This section searches 17 crystals of space group Pm for a density of 5.9 g/cm³, with a tolerance of 0.3 g/cm³. We compute the density of one candidate after another with PBE in SIESTA. For every candidate the mean atomic mass is already known. The table gives it.

\begin{tabular}{lr}
\hline
candidate & mean atomic mass (u) \\
\hline
HfTi2Pb3O9 & 69.32 \\
PdPt2IrSi4 & 100.14 \\
Ta4Ge3C & 119.21 \\
Pd2Pt2Si3Ge & 94.99 \\
TaNbSe5 & 95.53 \\
AlGa2BiP4 & 62.41 \\
Ni4CuAgSb2 & 81.21 \\
Mg5Zn5Ag2 & 55.35 \\
BaZr2PbO6 & 62.30 \\
CdHg5Te6 & 156.75 \\
In4Sb2AsP & 101.09 \\
Al2BAsN4 & 24.47 \\
Hf2Si2GeSnN8 & 51.18 \\
Al4SbAs2N & 49.19 \\
Ti3VSi2Ge2 & 49.50 \\
AlGaIn2N4 & 47.80 \\
Ni3IrSi2Ge2 & 71.22 \\
\hline
\end{tabular}

Among crystals of space group Pm, a higher mean atomic mass mostly goes with a higher density, as earlier results show. The search uses this relation to choose its candidates.

We take HfTi2Pb3O9 first and obtain a density of 8.4 g/cm³. Too high a value calls for a lower mean atomic mass. With 24.47 u, Al2BAsN4 fits, and its calculation yields 4.1 g/cm³. A straight line through the last two results puts the target at a mean atomic mass of about 43.24 u. Among the remaining candidates, AlGaIn2N4 comes nearest (47.80 u), and it gives 5.8 g/cm³. Here the result agrees with the target of 5.9 g/cm³, which identifies this crystal as the one sought.